Which of 10 crystals of three elements has a band gap of 2.23 eV, within 0.10 eV? To answer this, we calculated the band gap of the candidates one at a time, with PBE0@PBE in GPAW 26.7.0. Before these calculations, the crystal structures had been relaxed with PBEsol.

The mean atomic mass of every candidate is already known and is listed in the table below.

```
candidate  structure  mean atomic mass (u)
CdSb2O6        P-31m                    50
Au2GeS3           Cc                    94
SiGeO4        Pmn2_1                    27
MgZnO2          Pmmm                    30
Zn4Ga2O7    P6_3/mmc                    39
CsPbCl3         Pnma                    89
Cd3TeSe2        P3m1                   104
GaIn2P3        I-4m2                    65
MgSnO2        P2_1/m                    44
RbYTe2          R-3m                   107
```

The selection was guided by the trend seen earlier for crystals of three elements, in which a higher mean atomic mass mostly comes with a smaller band gap.

Our starting point was Au2GeS3, for which the calculation gave 1.35 eV. This is too low, so we turned next to a crystal with a lower mean atomic mass, namely GaIn2P3, whose mean atomic mass is 65 u. It gave 2.29 eV. That matches the target of 2.23 eV, and the search was complete.